To determine at which thickness of a film with (010) faces the density of states near the Fermi level of WMo (Cmmm) comes to 0.909 states/eV per atom (within 0.010 states/eV per atom), we performed a series of PBE calculations with GPAW. Runs can be carried out only at 4.5, 6.8, 9 and 11.3 Å, with no intermediate settings.

A first calculation at 9 Å gives a value of 0.821 states/eV per atom.

As the value falls short of the target and one run alone gives no indication of direction, we tried 6.8 Å next and obtained 0.908 states/eV per atom. With this result inside the tolerance, the search stops, having taken two runs in total.